We vary the biaxial strain in the (001) plane for ZnCdTe2 (Pmm2). The goal is a mean nearest-neighbour distance of 2.720 Å, within 0.001 Å. The calculations use PET-MAD-S 1.6 in UPET. Only a fixed set of settings is available. These are 0, +0.5, +1 and +1.5 %.

The first run is at +1.5 %. It gives 2.728 Å. So far the result is too high. Since stretching a crystal usually moves its atoms apart, we move to +0.5 %. The result is 2.720 Å. The value lies within the tolerance. We stop after two runs.